### A crystal of required volume per atom, sought among crystals that contain tungsten

Candidates are drawn from 11 crystals that contain tungsten, and for each in turn the volume per atom is calculated with rev-vdW-DF2 in CP2K. The aim is a value of 25.656 Å³, within 0.400 Å³.

The candidates and their known mean atomic masses are listed here.

```
candidate	mean atomic mass (u)
Ti3Al2W3C4 (P-3m1)	66.43
W2Te3S (Pm)	130.42
WPF (P-6m2)	77.94
ReWMo2S8 (Pmm2)	68.20
WO2 (P6_3/mmc)	71.95
RuWSi (half-Heusler)	104.33
WTeS (P6_3mc)	114.50
WMoSe4 (Pm)	99.28
W2Mo2Si7Ge (P4mm)	69.07
NbW2Si5Sn (Cm)	79.97
WSeS (P-6m2)	98.29
```

For crystals that contain tungsten, earlier calculations indicate that the volume per atom is mostly larger where the mean atomic mass is higher. The selection of candidates follows this trend.

1. For W2Mo2Si7Ge, the first candidate, the volume per atom comes out at 13.906 Å³.
2. The value lies below the target, so W2Te3S, whose mean atomic mass of 130.42 u is higher, is calculated next, giving 25.461 Å³.

This crystal meets the target within the tolerance and is the one sought, found after two runs.